The question is which strain along [0001] under uniaxial stress gives BeO (wurtzite) a minimum optical phonon frequency of 319.0 cm⁻¹, with a tolerance of 0.4 cm⁻¹. PBEsol calculations in VASP settle it. Only the settings -1.6, -0.8, 0, +0.8 and +1.6 % are available for calculation, and no values in between can be run.

A first run at -0.8 % yields 325.9 cm⁻¹. That lies above the target. To find the direction, a second run is made at 0 %, and it gives 323.7 cm⁻¹.

By a straight line through the last two runs, the target lies at about +1.71 %. Taking the nearest setting, +1.6 %, the result is 319.2 cm⁻¹. That result is within the tolerance, and the search stops after three runs.